**Finding the biaxial strain in the (0001) plane that gives Mo2SeS3 (P-3m1) a chosen effective hole mass**

Using PBE+D3(BJ) in GPAW 26.7.0, we will search for the biaxial strain in the (0001) plane at which the effective hole mass of Mo2SeS3 (P-3m1) comes to 0.786 mₑ, allowing a deviation of 0.009 mₑ. You cannot pick any value you like here. Runs are possible at 0, +1, +2 and +3 %, and at no other settings.

Our first try is at 0 %, and it gives 0.856 mₑ. At this point the search has one direction open: the first run used an end setting and its value was too high. So +2 % is next, and it gives 0.727 mₑ. A straight line through the last two runs reaches the target at about +1.1 %. The nearest available setting is +1 %, which gives 0.786 mₑ. We are now within the tolerance, which ends the search after three runs.